Finding a target bulk modulus among crystals that contain bromine

Which of 9 crystals that contain bromine has a bulk modulus of 20.61 GPa, within 0.30 GPa? This is answered by calculating the bulk modulus of one candidate at a time, with optB88-vdW in CP2K 2026.2. Earlier calculations give the mean nearest-neighbour distance for every candidate, as shown in the following table.

```
candidate         mean nearest-neighbour distance (Å)
Pt2BrN (P-4m2)                                   2.20
Rb4IBr3 (Pm-3m)                                  3.51
Ge3I4Br2 (P-3m1)                                 3.01
AuBr (P4_2/ncm)                                  2.53
GeIBr (P3m1)                                     2.94
Ge3I5Br (P3m1)                                   3.03
SnIBr (P3m1)                                     3.13
CsGeI2Br (Pmmm)                                  3.15
BaIBr (P3m1)                                     3.32
```

Among crystals that contain bromine, earlier results suggest that the bulk modulus mostly falls as the mean nearest-neighbour distance rises. The search uses this to choose the next candidate. The search starts with Ge3I5Br, whose bulk modulus turns out to be 17.67 GPa. To bring the result up, the search picks a crystal with a smaller mean nearest-neighbour distance: Ge3I4Br2 (3.01 Å). It gives 18.34 GPa. That is below the target. The next candidate therefore has a smaller mean nearest-neighbour distance: AuBr, at 2.53 Å, which gives 20.66 GPa. It matches the target of 20.61 GPa, so the search ends here.